### Finding the pressure that gives In2Pt (antifluorite) a chosen volume per atom

We look for the pressure that gives In2Pt (antifluorite) a volume per atom of 21.045 Å³, to within 0.040 Å³. Each run is a PBEsol calculation in GPAW 26.7.0. We may pick from 0, 1, 2, 3 and 4 GPa. No other setting can be run.

We start at 0 GPa. The result is 21.436 Å³. Here the result is too high. It is known that pressure lowers the volume per atom. Following this, we try 2 GPa. It yields 21.067 Å³. Close enough. The target of 21.045 Å³ is reached, and the search ends after two runs.